Target: a formation energy of -1.477 eV/atom, within 0.100 eV/atom, among 9 crystals of space group Fm-3m. Calculations are PBEsol in Quantum ESPRESSO, one candidate per run.

The table below gives the mean atomic mass of each candidate, which I already had.

| candidate | mean atomic mass (u) |
|---|---|
| Rb2TlBiCl6 | 79.70 |
| Ba2MgReO6 | 58.12 |
| CaFe2GeO6 | 32.04 |
| Ba2ScTaO6 | 59.66 |
| Nb3V | 82.42 |
| La2ScInO6 | 53.36 |
| Ba2TaBiO6 | 76.06 |
| La6In2CN | 108.91 |
| RbKMg2F6 | 28.72 |

Earlier results for crystals of space group Fm-3m show that those with a higher mean atomic mass mostly have a higher formation energy. I use this to choose the next candidate.

For Ba2MgReO6, the first candidate, the result is -2.554 eV/atom. Below target. Next candidate: Rb2TlBiCl6, mean atomic mass 79.70 u, which is higher. It gives -1.416 eV/atom. Rb2TlBiCl6 comes out at -1.416 eV/atom, which meets the target of -1.477 eV/atom.